**Screening films with (001) faces by ionisation energy**

The task was to find, among 14 films with (001) faces, one whose ionisation energy was 6.5 eV within 0.2 eV. Candidates were calculated one at a time with PBEsol in Quantum ESPRESSO. Values of band gap for all candidates were already available from earlier calculations:

```
candidate        crystal structure                   film  band gap (eV)
Cs2Te(001)                    Pnma                 22.8 Å           1.76
NaTaO3(001)                   Pnma                 10.9 Å           2.97
Sc3Al2N5(001)                 Immm                  7.6 Å           0.28
Ca3AsN(001)                   Pnma                  6.7 Å           0.58
CaMoO4(001)                      –  8 Å, O at the surface           3.35
MgHf2O5(001)                  Cmcm                 10.4 Å           3.55
PbI2(001)                   rutile                 11.8 Å           1.85
CO2(001)                  P4_12_12                  5.6 Å           5.37
NaScSi2O6(001)                C2/c                  5.1 Å           2.78
Ca3Mo3S4O8(001)                  –  8 Å, S at the surface           1.66
BaS2(001)                     Cmcm                 15.0 Å           0.79
Al2SiO5(001)                  Cmcm                 13.6 Å           4.93
NaClO4(001)                   Cmcm                  7.1 Å           5.65
SiO2(001)                 P4_32_12                  9.1 Å           3.20
```

For films with (001) faces, a larger band gap had mostly come with a higher ionisation energy in earlier results, so the search followed that trend. The search began with NaClO4(001), at 7.6 eV. The value exceeded the target, so we moved to a smaller band gap and took CO2(001) (5.37 eV), which gave 9.0 eV. Against the rule, the result for CO2(001) was further from the target. Factors other than the band gap played a part, and the search went on. To bring the value down, we picked SiO2(001), with a smaller band gap of 3.20 eV, and obtained 7.9 eV. From a straight line through the two latest results, the target lay near a band gap of 0.44 eV. We took Ca3AsN(001), at 0.58 eV, and obtained 2.2 eV. Following a straight line through the last two points to a band gap of about 2.56 eV, we chose NaScSi2O6(001) (2.78 eV). The result was 5.9 eV. A linear estimate from the last two results gave a band gap of about 3.14 eV. The closest remaining candidate was NaTaO3(001) (2.97 eV), which gave 6.4 eV. That matched the target of 6.5 eV, so the search stopped after six runs.